Using PET-OMAD-S in UPET, we will calculate the maximum zone-centre phonon frequency without LO shift of 10 crystals of space group P4/mmm one by one until we find one at 118.4 cm⁻¹, allowing a deviation of 6.0 cm⁻¹. Since the mean nearest-neighbour distance of each candidate was calculated earlier, we can list it right away:

<table>
<tr><th>candidate</th><th>mean nearest-neighbour distance (Å)</th></tr>
<tr><td>CdCu2Ag</td><td>2.720</td></tr>
<tr><td>TaCu2Ir</td><td>2.629</td></tr>
<tr><td>CsNaPb2I6</td><td>3.352</td></tr>
<tr><td>Na2ScTlCl6</td><td>2.704</td></tr>
<tr><td>NaGaTeSe</td><td>2.840</td></tr>
<tr><td>SiH2S</td><td>1.805</td></tr>
<tr><td>TiNb2Al</td><td>2.797</td></tr>
<tr><td>NaLiSc2Se4</td><td>2.666</td></tr>
<tr><td>K2PtBr4</td><td>2.703</td></tr>
<tr><td>LuYMg6</td><td>3.234</td></tr>
</table>

Here a trend helps: among crystals of space group P4/mmm, a larger mean nearest-neighbour distance mostly goes with a lower maximum zone-centre phonon frequency without LO shift, according to earlier results. This guides which candidate to try next.

To start, we calculate TaCu2Ir and obtain 222.7 cm⁻¹.

The value lies above the target. A crystal with a larger mean nearest-neighbour distance is therefore next: CdCu2Ag, whose mean nearest-neighbour distance is 2.720 Å. It gives 196.4 cm⁻¹.

That is too high, so next is a crystal with a larger mean nearest-neighbour distance: NaGaTeSe, at 2.840 Å. It gives 248.3 cm⁻¹.

The result for NaGaTeSe moved away from the target, against the rule of thumb. So mean nearest-neighbour distance is not all that counts, and the search continues. Because the result is too high, we choose LuYMg6, whose mean nearest-neighbour distance of 3.234 Å is larger. Its result is 218.7 cm⁻¹.

The value lies above the target. A crystal with a larger mean nearest-neighbour distance is therefore next: CsNaPb2I6, whose mean nearest-neighbour distance is 3.352 Å. It gives 121.2 cm⁻¹.

That value is close enough to the target of 118.4 cm⁻¹, and this crystal is the one the search was after. It took five runs.